**Which pressure brings ZnSe (zinc blende) to the target density?**

At which pressure does the density of ZnSe (zinc blende) come to 5.14 g/cm³, within 0.01 g/cm³? We answer this with PBE calculations in the unnamed code. Calculations are only available at the following settings: -2, -1, 0, 0.3, 0.7, 1.5, 3, 5, 7.5 and 10 GPa.

The first run, at 0 GPa, gives 5.09 g/cm³. So far the result is too low. We know that pressure raises the density, and that points the search toward 1.5 GPa. The run with 1.5 GPa gave 5.22 g/cm³. Drawing a straight line through the last two results puts the target at about 0.58 GPa. We run at 0.7 GPa, the closest setting available, and get 5.15 g/cm³. This meets the target of 5.14 g/cm³ within the tolerance, so no further runs are needed.